Which of 15 crystals that contain cobalt has a product of resistivity and mean free path of 11.809 ×10⁻¹⁶ Ω m², within 0.300 ×10⁻¹⁶ Ω m²? We calculate the product of resistivity and mean free path with PBEsol in VASP 6.6.1, one candidate at a time.

From earlier calculations we already know the volume per atom of every candidate. Here they are:

| candidate | volume per atom (Å³) |
|---|---|
| AlCoAg2 (P3m1) | 14.6 |
| AlCo2Mo (Heusler) | 12.3 |
| AlCoAg (I4mm) | 13.4 |
| AlCo2Si2 (P-3m1) | 12.0 |
| Fe2CoNi (I4/mmm) | 10.8 |
| AlCoNi (half-Heusler) | 13.3 |
| TiAlCo (I4mm) | 13.3 |
| TaAlCoPt (P4mm) | 13.7 |
| MnCo2Sb (Heusler) | 13.0 |
| CoOs5 (R32) | 13.3 |
| CoNiPd2 (P-6m2) | 12.7 |
| AlCo2Ir (P4/mmm) | 11.8 |
| CoRu2W (P4/mmm) | 13.1 |
| ZrV2Co2 (I4/mmm) | 14.3 |
| CoOs (P-3m1) | 12.4 |

To choose the next candidate, we use a trend seen in earlier results for crystals that contain cobalt: those with a larger volume per atom mostly have a larger product of resistivity and mean free path.

Our first run is for CoNiPd2, which gives 6.656 ×10⁻¹⁶ Ω m².

The value is too low, so we choose TaAlCoPt, which has a larger volume per atom of 13.7 Å³. The calculation gives 12.826 ×10⁻¹⁶ Ω m².

A straight line through the last two results puts the target at a volume per atom of about 13.5 Å³. Of the remaining candidates, AlCoAg (13.4 Å³) comes nearest, and it gives 11.734 ×10⁻¹⁶ Ω m².

The result is within the tolerance, and this crystal is the one the search was after.